**Screening crystals that contain manganese by formation energy**

Among 11 crystals that contain manganese I want to find one with a formation energy of -0.67 eV/atom, within 0.02 eV/atom. The formation energy is computed with PBE in VASP 6.6.1 for one candidate after another. The table below lists the mean atomic mass of each candidate, which is already known.

| candidate | mean atomic mass (u) |
|---|---|
| Ba3Mn4Bi6Sb2 (Pbam) | 142 |
| Lu2MnCrC4 (Pmmn) | 63 |
| La2ErMn6Si6 (I4/mmm) | 63 |
| BaMn2CdO6 (P-6m2) | 46 |
| MnCoAsP7 (Cc) | 41 |
| Tm3Mn2C6 (P6_3/m) | 63 |
| MnAlPtSn (F-43m) | 99 |
| Sc3Mn2OsSi3 (Amm2) | 58 |
| MnCr4B2As (I4/mcm) | 45 |
| Mn4Al13P4 (F-43m) | 33 |
| MnCoNi3Pd3 (Pmm2) | 76 |

For crystals that contain manganese, I know from earlier results that the formation energy mostly rises with the mean atomic mass. Where I need a higher formation energy, I pick a candidate whose mean atomic mass is higher.

I start with BaMn2CdO6, whose formation energy comes out at -1.71 eV/atom.

The value falls short, so I look for a higher mean atomic mass and pick MnAlPtSn, at 99 u. Its result is -0.04 eV/atom.

A straight line through the last two results puts the target at a mean atomic mass of about 79 u. Of the crystals left, MnCoNi3Pd3 comes nearest, at 76 u, and it gives -0.04 eV/atom.

That is too high, so I turn to a crystal with a lower mean atomic mass: Sc3Mn2OsSi3, at 58 u. It gives -0.66 eV/atom.

That meets the target -0.67 eV/atom within the tolerance, so the search ends with this crystal.